The volume per atom across crystals of space group I4mm: finding a match to a target

The task is to find, among 12 crystals of space group I4mm, a crystal whose volume per atom is 20.13 Å³ to within 0.30 Å³. Candidates are computed one by one with LDA in Quantum ESPRESSO.

For each candidate the mean atomic mass is known in advance, as shown in the following table.

```
candidate,mean atomic mass (u)
CaLaAlO4,39
HfTiPb2O6,74
ZrTiGe2O6,38
Ni6SbSe2,70
LaAl3Au,83
SrAlAg2Sb,90
TiNiCu,57
MoSiGe,66
SrLaAlO4,45
SrAuGe3,100
Ni6SbTe2,81
BaLaAlO4,52
```

We choose with a rule drawn from earlier results for crystals of space group I4mm: a higher mean atomic mass mostly means a larger volume per atom. We start with Ni6SbSe2, whose volume per atom comes out as 13.24 Å³. Too low. The next candidate, SrAuGe3, has a higher mean atomic mass (100 u) and gives 20.60 Å³. To bring the value down, we pick SrAlAg2Sb, whose mean atomic mass of 90 u is lower. This yields 22.16 Å³. Contrary to the rule of thumb, SrAlAg2Sb takes us further from the target. The mean atomic mass is clearly not the only factor, and the search goes on. To bring the value down, we pick Ni6SbTe2, whose mean atomic mass of 81 u is lower. This yields 14.51 Å³. The linear estimate from the last two results places the target near a mean atomic mass of 88 u. The closest remaining candidate is LaAl3Au, at 83 u, which yields 19.94 Å³. That matches 20.13 Å³ within the tolerance, so this crystal is the one sought, found after five runs.